We look for the pressure that gives Cs4TiGeCl12 (R-3m) a density of 3.810 g/cm³, within 0.060 g/cm³, using PBE calculations in the unnamed plane-wave code. Keep in mind that calculations are possible at 0, 2, 4 and 8 GPa only.

The first run, at 0 GPa, gives 3.006 g/cm³. So far the result is too low, and it is known that pressure raises the density. The search therefore continues with 2 GPa and obtains 3.487 g/cm³. Drawing a straight line through the last two results gives an estimate of about 3.3 GPa. We run at 4 GPa, the nearest available setting, and get 3.784 g/cm³. That is close enough to 3.810 g/cm³ to lie within the tolerance, so the search stops after three runs.

Below, each run appears in the order it was made.

```
pressure (GPa),density (g/cm³)
0,3.006
2,3.487
4,3.784
```